**Finding the biaxial strain in the (0001) plane that gives Si3N4 (P31c) a chosen band gap**

Our question: at what biaxial strain in the (0001) plane does the band gap of Si3N4 (P31c) reach 4.273 eV, within 0.020 eV? We answer it with PBEsol calculations in SIESTA. Keep in mind that we cannot pick any setting we like. Runs exist for -1, -0.5, 0, +0.5 and +1 % and nothing else.

We begin with a run at -1 %. It returns 4.660 eV. We started at the extreme setting. The value was too high. So we can only move in one direction, and 0 % comes next. It gives 4.472 eV. Fit a straight line to the last two points. The target falls at roughly +1.06 %. So we run at +1 %, the nearest setting. We get 4.279 eV. This is close enough to the target of 4.273 eV. We stop here.

Below, each run appears once, in the order in which it was made.

```
strain (%)  band gap (eV)
-1                  4.660
0                   4.472
1                   4.279
```